### The isotopically pure lattice thermal conductivity at 300 K of AlAs (zinc blende) as a function of the pressure

This search aims to find the pressure at which AlAs (zinc blende) attains an isotopically pure lattice thermal conductivity at 300 K of 73.9 W/(m K), to within 0.1 W/(m K), using PBEsol calculations in GPAW 26.7.0. Because the runs could be performed only at 0, 1, 2 and 3 GPa, the search for the wanted value is restricted to these settings.

The first run, at 3 GPa, gives 74.5 W/(m K). With the first run at a limit of the range and its value too high, the search could move in one direction only. It turned next to 1 GPa, and the result was 73.6 W/(m K). A straight line through the last two runs reaches the target at about 1.7 GPa. The nearest available setting is 2 GPa, which gives 73.8 W/(m K). The result falls within the tolerance, which ends the search after three runs.